**Finding the share of Si replaced by Sn that gives Si3Ge7 (Imm2) a chosen Poisson's ratio**

Suppose we need the Poisson's ratio of Si3Ge7 (Imm2) to be 0.206, within 0.002. We find the share of Si replaced by Sn that achieves this by calculating with PET-OMat-S in UPET 0.3.1 at one setting after another. The available settings are 0, 33.3, 66.7 and 100 %. Any answer therefore has to be one of these values.

The first run, at 0 %, gives 0.203. We started at the edge of the range of settings. That result was too low, which left only the settings on one side as candidates. Of these, 66.7 % came next, with a result of 0.223.

The results at 0 % and 66.7 % bracket the target. A run at 33.3 %, between the two, gives 0.211. Neither 0 % nor 33.3 % gives a result within the tolerance, although the target of 0.206 lies between them and they are neighbours among the available settings. We therefore take 0 % as the closest, with 0.203. If the result changed linearly between the two, the target would be reached at about 12 %.